**Selection of a crystal with a target formation energy from crystals of space group P4mm**

A formation energy of -0.707 eV/atom, within 0.050 eV/atom, was sought among 12 crystals of space group P4mm by calculating one candidate at a time with r2SCAN in VASP.

The following table gives the known mean atomic mass of every candidate.

| candidate | mean atomic mass (u) |
|---|---|
| Zr2Nb2CN3 | 53 |
| TiCu2W | 90 |
| NaSn2BiO6 | 57 |
| NaSr2SiI | 71 |
| TaInAg2O5 | 66 |
| Li2Cu2TeSe | 58 |
| Al5CoNi3Cu | 43 |
| Nb2Cr2CN | 53 |
| TiIr3Ru3Mo | 128 |
| BaSrZrTiO6 | 46 |
| YScIn2N4 | 52 |
| AlRhRuW | 104 |

The selection was guided by earlier results for crystals of space group P4mm, in which a higher mean atomic mass is mostly accompanied by a higher formation energy.

1. The calculation for TiCu2W, taken first, gave 0.185 eV/atom.
2. This result is too high, so a candidate with a lower mean atomic mass was taken next: TaInAg2O5, with a mean atomic mass of 66 u. It gave -1.507 eV/atom.
3. A straight line through the last two results places the target at a mean atomic mass of about 77 u. Of the remaining candidates, NaSr2SiI comes nearest (71 u), and it gave -0.698 eV/atom.

With this, the sought crystal was found after three runs in total.